### Adjustment of biaxial strain in the plane normal to [111] to reach the required minimum direct gap of GaP (zinc blende)

Calculations with PBE in the unnamed plane-wave code were run to find the biaxial strain in the plane normal to [111] that brought the minimum direct gap of GaP (zinc blende) to 1.32 eV within 0.03 eV. No runs could be made outside the settings -2.08, -1.67, -1.25, -0.83, 0, +0.83, +1.25, +1.67, +2.08 and +2.5 %.

The search started at +2.08 %, which gave 1.17 eV.

This was too low. With only one run, the direction was not yet known, so a second run was made at 0 %. It gave 1.58 eV.

A straight line through the last two runs reached the target at about +1.32 %. The nearest available setting was +1.25 %, which gave 1.33 eV.

This was within the tolerance, and the search ended after three runs.